The search covers 13 crystals that contain titanium and seeks a density of states at the Fermi level of 0.49 states/eV per atom, within 0.04 states/eV per atom. Each step is one PBEsol calculation in FLEUR. All calculations use structures relaxed earlier with PBE. The mean atomic mass of each candidate is already known:

| candidate | mean atomic mass (u) |
|---|---|
| TiMo (CsCl type) | 72 |
| TiVSi2 (Cmmm) | 39 |
| HfTi2CN2 (I4/mmm) | 52 |
| TiGe2 (Immm) | 64 |
| TiSi2 (Fddd) | 35 |
| TiSi2 (fluorite) | 35 |
| ZrTiH4 (C2/m) | 24 |
| Zr3TiAl3Ga (Pm) | 59 |
| TiMo (R-3m) | 72 |
| TiNbMo2 (Heusler) | 83 |
| ZrTiCu2 (Pmma) | 67 |
| Ba2TiNbO6 (P4/mmm) | 51 |
| TiMo (Cmmm) | 72 |

Guide: among crystals that contain titanium, earlier results link a higher mean atomic mass with a higher density of states at the Fermi level in most cases.

Ba2TiNbO6 is calculated first and gives 0.21 states/eV per atom.

The value falls short of the target, so the choice moves to a higher mean atomic mass. Zr3TiAl3Ga (59 u) gives 0.76 states/eV per atom.

By a straight line through the last two points, the target lies near a mean atomic mass of 55 u. HfTi2CN2, with 52 u, comes closest and gives 0.39 states/eV per atom.

After three runs, the search ends without a match. The results so far and the rule that guided the search put the wanted mean atomic mass between 52 u and 59 u, but no untried candidate falls in that range. The closest result was that of HfTi2CN2, at 0.39 states/eV per atom.